We run VASP with PBEsol on AgBr (rock salt) and change the share of Ag replaced by Li until the linear thermal expansion coefficient at 300 K lands on 37.66 ×10⁻⁶/K, within 0.80 ×10⁻⁶/K. Here the calculations cover 0, 25, 75 and 100 % and no other settings.

We begin with 25 %, which gives 31.31 ×10⁻⁶/K. That lands below the target. To see which way to go, we run a second time at 100 % and get 43.51 ×10⁻⁶/K. We take a linear estimate through the last two runs: about 64 %. The nearest available setting, 75 %, gives 37.46 ×10⁻⁶/K. Close enough: the result sits within the tolerance, so the search ends here.